Which of 12 crystals of space group Pmmn that contain nitrogen has a lattice parameter b of 4.250 Å, within 0.020 Å? Candidates are calculated one after another with PBEsol in VASP.

For each candidate, the known mean atomic mass is given in the following table.

```
candidate,mean atomic mass (u)
YAlN2,35.98
CrAl2N3,24.66
TiAl2N3,23.98
GaAlN2,31.18
Ti2NbN3,38.44
Hf2CN,95.75
HfMoN2,75.61
Ti2CN,30.44
ScGaN2,35.67
Al2RuN3,32.84
Nb2CN,52.96
Sc3InN4,38.21
```

For crystals of space group Pmmn that contain nitrogen, earlier calculations indicate that the lattice parameter b is mostly larger where the mean atomic mass is higher. Candidates are selected with this in mind. The search starts with Hf2CN, for which 4.541 Å is obtained. Since the value is too high, HfMoN2 is calculated next for its lower mean atomic mass of 75.61 u. The result is 5.515 Å. HfMoN2 does not follow the rule of thumb, as its result moved away from the target. The mean atomic mass thus does not account for everything, and the search is continued. Since the value is too high, TiAl2N3 is calculated next for its lower mean atomic mass of 23.98 u. The result is 4.096 Å. A straight line through the last two points meets the target at a mean atomic mass of about 29.58 u. The nearest remaining crystal is Ti2CN (30.44 u), which gives 4.245 Å. With 4.245 Å, Ti2CN meets the target of 4.250 Å. In all, four runs were made.